### Tuning the pressure to reach a chosen change in volume per atom in AlIr (CsCl type)

The goal is a change in volume per atom of -1.631 % for AlIr (CsCl type), within 0.100 %. We look for the pressure that gives it. The runs use PBE in GPAW. There are runs at 2, 4, 6 and 8 GPa. Those are the only settings we can use.

First try: 8 GPa. That gives -3.180 %.

At the extreme setting used first, the computed value is too low. The remaining settings lie on a single side, and 4 GPa is taken next. It gives -1.661 %.

That is close enough to the target. The search took two runs.